The task is to find, among 10 crystals of space group P3m1 that contain iodine, a crystal whose minimum direct gap is 0.42 eV to within 0.07 eV. I run rev-vdW-DF2 calculations in Quantum ESPRESSO 7.5 for one candidate after another.

From earlier calculations I already know the volume per atom of each candidate:

```
candidate  volume per atom (Å³)
Ca3SnI8                    40.3
TiAsI                      25.4
SnPb2I6                    42.0
HgPb2I6                    40.6
Ag2PbBiI                   31.2
CdPb2I6                    39.9
Ag2PbAsI                   27.8
CaPb2I6                    42.0
BaIBr                      45.7
ZnPb2I6                    38.6
```

Earlier results for crystals of space group P3m1 that contain iodine show that those with a larger volume per atom mostly have a larger minimum direct gap. I use this to guide my choice.

I begin the search with ZnPb2I6 and obtain a minimum direct gap of 1.68 eV.

The result lies above the target. Next I take Ag2PbBiI, with a smaller volume per atom of 31.2 Å³, and obtain 0.38 eV.

This candidate is the one I wanted, found after two runs.